**Target density within a set of crystals that contain selenium**

Using SOGGA in VASP, we calculate the density of 13 crystals that contain selenium one by one until one reaches 4.006 g/cm³ within 0.100 g/cm³.

The mean atomic mass is available for all candidates:

| candidate | mean atomic mass (u) |
|---|---|
| Sn3Te2Se (P-3m1) | 115 |
| CoCu2GeSe4 (I-42m) | 72 |
| Zn3CdSeS3 (R3m) | 60 |
| NaGaSe2 (I-42d) | 63 |
| Hg3Se2S (P3m1) | 132 |
| MgBe3Se4 (P-43m) | 46 |
| Ge3Te2Se (P-3m1) | 92 |
| AlSe (rock salt) | 53 |
| MgBeSe2 (P-4m2) | 48 |
| MgSe (zinc blende) | 52 |
| ZnCdTeSe (Pmm2) | 96 |
| InCuSe2 (I-42d) | 84 |
| BeSe (zinc blende) | 44 |

The choice is guided by earlier results for crystals that contain selenium: there, a higher mean atomic mass mostly means a higher density.

1. Starting with Zn3CdSeS3, we obtain a density of 4.763 g/cm³.
2. Since the value is too high, we pick MgBe3Se4, whose mean atomic mass is lower at 46 u. The result is 4.022 g/cm³.

The calculation for MgBe3Se4 gives 4.022 g/cm³, meeting the target. The search ends after two runs.